### Control of the density of AlPtW6 (Pm-3) by biaxial strain in the (001) plane

We determine, with EAM in LAMMPS, the biaxial strain in the (001) plane at which AlPtW6 (Pm-3) attains a density of 16.143 g/cm³ to within 0.020 g/cm³. The accessible settings are restricted to 0, +0.5, +1 and +1.5 %.

The first run, at 0 %, gives 16.461 g/cm³.

Because stretching a crystal usually lowers its density, a value that is too high points to +1 %. It gives 16.244 g/cm³.

The linear estimate is about +1.47 %. Its nearest available setting, +1.5 %, returns 16.139 g/cm³.

This satisfies the tolerance, and the search is complete after three runs.